### Setting the biaxial strain in the (0001) plane for a given mean nearest-neighbour distance of HgS (P3_221)

Sought is the biaxial strain in the (0001) plane at which HgS (P3_221) has a mean nearest-neighbour distance of 2.450 Å (within 0.001 Å). Calculations with revPBE+D3(BJ) in CP2K 2026.2 are used for this. The runs are restricted to -3, -2, -1 and 0 %.

The first run is made at 0 %, and 2.440 Å is obtained.

Too low a value was returned by the first run, made at an extreme setting. This left settings on a single side, of which -1 % was taken next. It gave 2.443 Å.

From a straight line through the last two results, the target is expected near -3.3 %. The run is made at -3 % and gives 2.450 Å.

The result lies close enough to the target, and no further runs are needed. In total, three runs were made.